# The biaxial strain in the (001) plane at which SiGeO4 (Cmmm) reaches a target volume per atom

This entry records a search for the biaxial strain in the (001) plane that brings the volume per atom of SiGeO4 (Cmmm) to 8.68 Å³, with a tolerance of 0.02 Å³. Each run uses SevenNet-l3i5 in SevenNet 0.13.0. Results can only be obtained for -0.8, 0, +0.8 and +1.6 %.

Starting at 0 %, the result is 8.79 Å³. At this stage the result is too high. It is known that stretching a crystal usually gives it more volume, so the search moved to −0.8 %, which gave 8.69 Å³. As this is within the tolerance around the target, the search ends.